The question addressed here is at which pressure the mean nearest-neighbour distance of NiRuSi4 (R-3m) reaches 2.332 Å, within 0.003 Å, and it is answered by AM05 calculations in VASP. Calculations are available only at 0, 3, 6 and 12 GPa, so the answer can be given only in terms of these settings.

The search begins at 0 GPa, where the calculation yields 2.347 Å. It is established that pressure usually brings the atoms closer together. As the value found up to this point is too high, the search continued at 6 GPa, where the calculation gave 2.319 Å.

The last two runs, joined by a straight line, suggest that the target lies at about 3.2 GPa. The next run therefore uses 3 GPa, the nearest setting available, and gives 2.332 Å. This lies within the tolerance of the target, and the search therefore ends here.